The task: find the shear strain between [1-100] and [0001] at which AlGa2N3 (P3m1) has a band gap of 2.257 eV, give or take 0.010 eV. Each trial is an LDA calculation run in GPAW. A relaxation with PBE provided the crystal structures for these calculations. Only the settings 0, +2.25, +4.5 and +6.75 % are open to us, so we work with these.

At 0 %, the first calculation gives 2.290 eV. We began at one end of the range and got a value above the target. The search can only continue in one direction now. Trying +4.5 % gives 2.183 eV. A linear estimate from the last two runs puts the target at roughly +1.4 %. The nearest setting we can use is +2.25 %, which gives 2.252 eV. That is close enough. The setting +2.25 % gives 2.252 eV, and the target of 2.257 eV is met after three runs.